**Setting the volume per atom of CoSi2 (fluorite) by varying the biaxial strain in the (001) plane**

We search for the biaxial strain in the (001) plane at which the volume per atom of CoSi2 (fluorite) equals 12.57 Å³ within 0.01 Å³, using PBEsol in VASP 6.6.1. Runs can only be done at -0.8, 0, +0.8 and +1.6 %. Nothing in between is available.

Starting at 0 %, the calculation returns 12.50 Å³.

We know that stretching a crystal usually gives it more volume. With the value so far too low, the next setting to try is +1.6 %. It gives 12.67 Å³.

A straight line through the two latest runs crosses the target at about +0.66 %. The run at +0.8 %, nearest to this, gives 12.58 Å³.

The target of 12.57 Å³ is met within the tolerance, and the search finishes after three runs.